We seek the biaxial strain in the (001) plane for which the in-plane stress of CuRh2Se4 (spinel) equals 1.03 GPa within 0.20 GPa. The calculations are done with r2SCAN using GPAW. Calculations could be carried out at -1.6, -0.8, +0.8 and +1.6 % and at no other settings.

The first run, at -1.6 %, gives -2.31 GPa. The value obtained so far is too low. Since more stretching needs more tensile stress, the search moves to -0.8 %. This run gives -1.15 GPa. Fitting a straight line to the last two runs points to about +0.70 %. We take +0.8 % as the nearest option. The result is 1.08 GPa. The tolerance is met, and the search stops after three runs.